The question addressed here is at which strain along a shortest lattice vector under uniaxial stress the film height of Tl2GePbTe2 (single layer) equals 9.22 Å to within 0.01 Å. Calculations with PBEsol in GPAW are used to answer it. The available runs are restricted to the settings -2.4, -1.2, 0, +1.2 and +2.4 %.

The search starts at 0 %, where the result is 9.19 Å.

As the value is too low and its dependence on the setting is not yet known, the next run is placed at −1.2 %. It gives 9.22 Å. The value is within the tolerance of the target, so the search stops here, after two runs in total.